For Ni3Si (Cu3Au type), we searched for the pressure at which the mean nearest-neighbour distance equals 2.438 Å to within 0.001 Å, using PBEsol as implemented in Quantum ESPRESSO. Only the settings 0, 1.5, 3 and 6 GPa are accessible in these calculations.

We started at 0 GPa, which gives 2.447 Å.

At this point the value is too high. It is known that pressure usually brings the atoms closer together. Following this, we chose 3 GPa, which gives 2.438 Å. The result falls within the tolerance, which completes the search after two runs.